We ask at which pressure the volume per atom of LiCoO2 (R-3m) reaches 7.838 Å³ within 0.010 Å³, and answer this with PET-MAD-S 1.6 calculations in UPET. We compute this quantity only at 0, 1.5, 3 and 6 GPa.

The first run, at 0 GPa, gives 7.994 Å³.

Because pressure lowers the volume per atom and the present value is too high, we choose 3 GPa as the next setting. It gives 7.838 Å³.

This result lies within the tolerance, and the search ends.